This search aimed to find the strain along [001] under uniaxial stress that brings the mean nearest-neighbour distance of Si2SnC (Fmm2) to 2.0009 Å, within 0.0004 Å. All runs used PBE in VASP 6.6.1. Calculations could be set up at -1, 0, +1 and +2 % and at no other settings.

We started at +1 %, which gave 2.0064 Å. Because stretching a crystal usually moves its atoms apart and the last result was too high, the next setting followed directly: 0 %. Its run gave 2.0036 Å.

Following a straight line through the last two points, the target should be reached near -1.0 %. We used -1 %, the nearest available setting, and obtained 2.0010 Å. The run at -1 % gave 2.0010 Å, which met the target of 2.0009 Å. The search took three runs.

The table below lists every run in the order it was carried out.

```
strain (%)  mean nearest-neighbour distance (Å)
1                                        2.0064
0                                        2.0036
-1                                       2.0010
```